We searched for the strain along [111] under uniaxial stress that brings the volume per atom of NaSbF6 (Fm-3m) to 17.717 Å³ within 0.005 Å³, calculating each setting with r2SCAN in VASP. Calculations are available only at -1.5, 0, +1.5 and +3 %, so the answer is limited to these settings.

The search began at +3 %, where the value is 17.767 Å³.

So far the result is too high. Because stretching a crystal usually gives it more volume, the search continued with 0 % and obtained 17.701 Å³.

Between 0 % and +3 % the value passes the target, so +1.5 % is chosen next. The result is 17.728 Å³.

The neighbouring settings 0 % and +1.5 % bracket the target of 17.717 Å³, but both results fall outside the tolerance, and the search stops without a match. The nearest result is 17.728 Å³ at +1.5 %. Joining the two results by a straight line gives about +0.9 % for the target.